Using G0W0@PBE in VASP 6.6.1, we look for the pressure that brings the minimum direct gap of ZnSe (zinc blende) to 2.536 eV, within 0.010 eV. The geometries used here come from an earlier relaxation with PBEsol. Now, runs can be done at 0, 1, 2 and 4 GPa, but not at any other setting.

We start at 0 GPa, which gives 2.388 eV.

An extreme setting was tried first, and its value is too low. The search therefore moves to the remaining side, starting with 2 GPa, which yields 2.532 eV. That result is within the tolerance, and the search ends.